### Volume per atom of BaSrZr2O6 (Amm2) as a function of strain along [010] under uniaxial stress, and where it meets the target

The task was to find, by calculation with MACE-MPA-0 in MACE, the strain along [010] under uniaxial stress at which BaSrZr2O6 (Amm2) has a volume per atom of 15.03 Å³ within 0.01 Å³. Keep in mind that we can run it at -1.5, -0.75, 0, +0.75 and +1.5 %, and at no other setting.

The first run was at 0 %, with a result of 15.13 Å³. The value so far is too high. Since stretching a crystal usually gives it more volume, the next setting belongs on the side that corrects this, so I tried -0.75 %, which gives 15.08 Å³.

Drawing a straight line through the last two results puts the target at roughly -1.50 %. The closest setting I could use was -1.5 %, and it gave 15.03 Å³. This result is close enough to 15.03 Å³, so no further runs are needed. The search took three runs in total.

I have collected all of these runs in the table below, kept in the order in which they were made.

<table>
<tr><th>strain (%)</th><th>volume per atom (Å³)</th></tr>
<tr><td>0</td><td>15.13</td></tr>
<tr><td>-0.75</td><td>15.08</td></tr>
<tr><td>-1.5</td><td>15.03</td></tr>
</table>